## Search over pressure for a target lattice parameter c of SrZn2Sb2 (P-3m1)

This search looks for the pressure at which SrZn2Sb2 (P-3m1) reaches a lattice parameter c of 7.4856 Å, within 0.0200 Å. I ran the calculations with PBEsol in GPAW. Calculations can be carried out at 0, 2, 4, 6 and 8 GPa and at no other setting.

The first run, at 0 GPa, gave 7.6065 Å. The value so far is too high. Since pressure usually shortens the lattice parameters, I moved to 4 GPa, which gave 7.3855 Å. From a straight line through the last two runs I expected the target near 2.2 GPa. The run at 2 GPa, the nearest setting, gave 7.4863 Å. The result lies within the tolerance of the target, so no further runs are needed.